# The effective hole mass of crystals that contain aluminium and a search for a target value

Our candidates are 13 crystals that contain aluminium. The goal is an effective hole mass of 1.091 mₑ, within 0.090 mₑ. Each calculation uses PBE in VASP 6.6.1 and covers one crystal. The table below lists the minimum direct gap for every candidate, taken from earlier calculations.

```
candidate   structure  minimum direct gap (eV)
Al8SbP7            Cm                     0.56
ZnAlInO4          R3m                     1.75
AlB3N4          P-43m                     3.60
YAlBN3           P2_1                     1.73
YScAlN3          I4mm                     0.59
ScAl3N4            Pm                     3.68
Al4GaSb5           Cm                     0.89
YScAl2N4         Cmmm                     0.84
Al3GaInAs5        R3m                     0.33
Al5InP6          P31m                     2.09
Al5GaSb6         P3m1                     0.57
Al2GaBAs4          Pm                     0.42
Al2BN3           Immm                     3.45
```

Among crystals that contain aluminium, a larger minimum direct gap mostly goes with a larger effective hole mass, according to earlier results. That helps us pick the next candidate. The first candidate is Al3GaInAs5. Its effective hole mass comes out as 0.138 mₑ. Too low. The next candidate should have a larger minimum direct gap. We choose YAlBN3, whose minimum direct gap is 1.73 eV, and get 1.070 mₑ. The search is over after two runs: this crystal is the one we were looking for.